Runs with PBEsol in the unnamed code determine at which strain along [110] under uniaxial stress the band gap of CdSiP2 (I-42d) comes to 1.33 eV, within 0.01 eV. The available settings are limited to -2.4, -1.6, -0.8 and 0 %.

Starting at 0 %, the result is 1.24 eV. With the value of the first run too low at the extreme setting, the search can proceed in one direction only. It continues with -1.6 %, giving 1.31 eV.

Fitting a straight line to the last two runs puts the target near -2.06 %. At -2.4 %, the nearest available setting, the result is 1.33 eV. The run at -2.4 % gives 1.33 eV and meets the target of 1.33 eV, after three runs.